At which strain along [110] under uniaxial stress does the mean nearest-neighbour distance of PtW (P4/mmm) come to 2.724 Å, within 0.001 Å? Calculations with optB88-vdW in CP2K are used to answer this. Calculations are available only at the following settings: -4.5, -3, -1.5 and 0 %.

The search begins at 0 %, which gives 2.741 Å. As the result to date is too high, and because stretching a crystal usually moves its atoms apart, the search moves to -1.5 %. This gives 2.732 Å.

On a straight line through the two latest runs, the target falls at about -2.8 %. At -3 %, the nearest setting, the value is 2.725 Å. That is close enough to 2.724 Å, and no further runs are made. In total three runs were needed.